## Search among crystals of space group P4/mmm for a target Young's modulus

To identify which of 15 crystals of space group P4/mmm had a Young's modulus of 150.6 GPa within 9.0 GPa, the candidates were calculated individually with MACE-MPA-0 in MACE.

Values of the volume per atom for each candidate were available from earlier calculations and are listed in the following table.

\begin{tabular}{lr}
\hline
candidate & volume per atom (Å³) \\
\hline
ZnNiRu2 & 13.062 \\
NbWSi4 & 14.043 \\
SrFe2SnO6 & 12.012 \\
ZrSnPb2O6 & 14.429 \\
Li5ZrAs2N & 15.150 \\
Li2SnPb & 21.845 \\
GaAuTeSe & 23.231 \\
GdY2SbC & 23.673 \\
TiAl2Ru3 & 13.923 \\
TiAlCu2 & 13.678 \\
Li5HfAs2N & 14.658 \\
NiWSi2 & 12.752 \\
Li5TiAs2N & 13.944 \\
LaNdS2 & 24.603 \\
Al3FeCo4 & 11.658 \\
\hline
\end{tabular}

For crystals of space group P4/mmm, previous results indicated that the volume per atom and the Young's modulus mostly moved in opposite directions, those with a larger volume per atom having a lower Young's modulus. This informed the selection.

Starting with Li2SnPb, the calculation gave 36.7 GPa. The value lay below the target, so the search moved to a smaller volume per atom. For Li5ZrAs2N, with 15.150 Å³, the calculation gave 101.0 GPa. To raise the result, a candidate with a smaller volume per atom was selected, namely ZnNiRu2 (13.062 Å³). It gave 147.6 GPa. This crystal matched the target of 150.6 GPa, and the search ended after three runs.